This entry records the search for a crystal, among 15 films that contain aluminium, with an electron affinity of 3.52 eV, within 0.07 eV. The electron affinity is calculated with PBEsol in VASP 6.6.1, one candidate at a time. Relaxation of the crystal structures had been carried out beforehand with PBE. The table below shows the band gap of each candidate, as obtained in earlier calculations.

```
candidate         crystal structure    film  band gap (eV)
AlN(10-10)                 wurtzite  13.5 Å           2.66
Al2In3P5(11-20)                 R3m   6.1 Å           0.70
AlP(110)                zinc blende  15.6 Å           1.16
AlCuO2(11-20)              P6_3/mmc   7.2 Å           1.47
Al5SbAs3P(010)                 Imm2   8.2 Å           0.72
Sc2AlN3(10-10)                P-3m1   8.1 Å           0.76
AlIn4As5(010)                    Cm   8.6 Å           0.93
LaAl2BiO6(100)                I-42m  10.7 Å           2.52
NaLiAl2S4(11-20)               P3m1   9.6 Å           2.25
ScAlN2(11-20)                  P3m1   8.4 Å           2.13
ScAl2InO6(001)               P2_1/c  10.3 Å           1.70
Al3Ga2As5(11-20)                R3m   8.1 Å           1.05
Al2AsP(010)                      Cm   4.0 Å           2.04
Al2O3(10-11)                   R-3c   9.9 Å           3.59
AlInAsP(11-20)                  R3m  10.3 Å           0.88
```

Earlier results for films that contain aluminium show that those with a larger band gap mostly have a smaller electron affinity. This trend guides the choice of the next candidate.

The search begins with Al2AsP(010), for which the calculated electron affinity is 3.81 eV. That is too high, so the next candidate has a larger band gap: NaLiAl2S4(11-20), at 2.25 eV. It gives 3.54 eV. With this result inside the tolerance, the crystal sought has been found after two runs.